To find which of 10 crystals of space group Imm2 reaches a density of 14.701 g/cm³ (within 0.200 g/cm³), I ran LDA in SIESTA on one candidate after another.

Here are the candidates with their known mean atomic mass:

| candidate | mean atomic mass (u) |
|---|---|
| Li2GeTe3 | 78.2 |
| Si3C2 | 21.7 |
| Nb2WMoSe8 | 91.4 |
| Ga3Sb2P | 80.6 |
| Mg5TeSe2S2 | 47.1 |
| NiPtMo | 116.6 |
| Al2GaSb3 | 81.5 |
| Zn5TeSe2S2 | 67.7 |
| Zr2SeS | 73.4 |
| WMo3S8 | 60.7 |

In earlier results for crystals of space group Imm2, the ones with a higher mean atomic mass mostly had a higher density, which is what I used here. The first candidate is WMo3S8, and its density comes out as 5.965 g/cm³. The value is too low, so NiPtMo is tried next for its higher mean atomic mass of 116.6 u. It gives 14.652 g/cm³. So this is the crystal I was looking for.